Among 16 crystals that contain hafnium, we seek one with a formation energy of -0.99 eV/atom to within 0.06 eV/atom, calculating the formation energy with PET-OMAD-S in UPET for one candidate at a time.

The table below gives the mean nearest-neighbour distance of each candidate, taken from previous calculations.

```
candidate     structure  mean nearest-neighbour distance (Å)
Zr3Hf4N7           R-3m                                2.241
Zr3Hf2N5           R-3m                                2.246
Hf2Ti2C3N           R3m                                2.198
HfTaWN3            P3m1                                2.178
Hf3S3N2           P-62m                                2.403
Hf2Nb3N5           R-3m                                2.203
HfTi5CN5           P3m1                                2.123
HfTi2Ta2NbN6       Pmm2                                2.150
HfTa3Si8           Amm2                                2.519
Hf3Ti2NbN6         C2/m                                2.175
HfTaC2            P-3m1                                2.284
HfSi4GeN8            Pm                                1.764
Zr3Hf3WN7          I4mm                                2.214
Hf2Sn2TeS7           Cm                                2.558
Zr3HfSe8          P-43m                                2.633
Hf4CuAu            C2/m                                2.857
```

Previous results for crystals that contain hafnium reveal a positive correlation: those with a larger mean nearest-neighbour distance mostly exhibit a higher formation energy. This informs the order of evaluation.

1. The first candidate, Hf3Ti2NbN6, gives a formation energy of -1.81 eV/atom.
2. The result is below the target, so HfTa3Si8, with a larger mean nearest-neighbour distance of 2.519 Å, is calculated next and gives -0.46 eV/atom.
3. The last two results, joined by a straight line, point to a mean nearest-neighbour distance of about 2.384 Å. Among the candidates left, Hf3S3N2 is nearest, with 2.403 Å, and gives -0.78 eV/atom.
4. A linear estimate based on the two latest results gives a mean nearest-neighbour distance of about 2.327 Å. The closest remaining crystal, HfTaC2 (2.284 Å), yields -0.42 eV/atom.
5. The calculation for HfTaC2 runs against the rule of thumb, moving away from the target, so the mean nearest-neighbour distance cannot be the only guide. We continue with the remaining candidates. Since the result lies above the target, the next candidate should have a smaller mean nearest-neighbour distance. The choice is HfTaWN3 (2.178 Å), giving -0.98 eV/atom.

Agreement with -0.99 eV/atom is achieved within the tolerance, identifying this crystal as the one sought.